Calculations with PET-OMAD-S, performed in UPET 0.3.1, are used to locate the share of Y replaced by Mg at which YB2 (P6/mmm) has a Young's modulus of 288 GPa, within 2 GPa. Calculations are available only at the following settings: 0, 33.3, 66.7 and 100 %.

An initial run is made at 0 %, and it gives 321 GPa. With the extreme setting of the first run giving too high a result, every remaining candidate lay on a single side of it. Of these, 33.3 % was tried next, and the calculation returned 303 GPa. A straight line through the last two runs reaches the target at about 61 %. The nearest available setting is 66.7 %, which gives 297 GPa. That moved in the right direction, though not sufficiently. Continuing to 100 % yields 289 GPa. This meets the target within the tolerance, and four runs were needed in all.